Screening of crystals of space group Imm2 for band gap

The search seeks, among 11 crystals of space group Imm2, one with a band gap of 0.60 eV to within 0.09 eV, calculating each candidate in turn with revPBE in GPAW 26.7.0. All structures are those obtained by prior relaxation with PBE. The table lists the known mean atomic mass of every candidate.

| candidate | mean atomic mass (u) |
|---|---|
| ZrHfTi2Pb4O12 | 69 |
| Ga3As2P | 65 |
| AlGa2N3 | 35 |
| GaIn2P3 | 65 |
| GaIn2As3 | 87 |
| GaIn2N3 | 57 |
| GaIn2Sb3 | 111 |
| ZnCd2TeS2 | 80 |
| Ta4NbWC2N4 | 90 |
| SnPb4Te4Se | 154 |
| Al3Ga2As3P2 | 51 |

In earlier results for crystals of space group Imm2, those with a higher mean atomic mass mostly showed a smaller band gap. Candidates are chosen with this in mind. Starting with Ta4NbWC2N4, the result is 0.00 eV. Since the value is too low, ZrHfTi2Pb4O12 follows, with its lower mean atomic mass of 69 u. The result is 2.34 eV. A straight line through the last two results puts the target at a mean atomic mass of about 85 u. Of those left, GaIn2As3 comes nearest (87 u) and gives 0.00 eV. From the last two results, a linear estimate gives a mean atomic mass of about 82 u. The closest candidate left is ZnCd2TeS2 (80 u), which gives 0.59 eV. This crystal is therefore the one sought, and the search ends.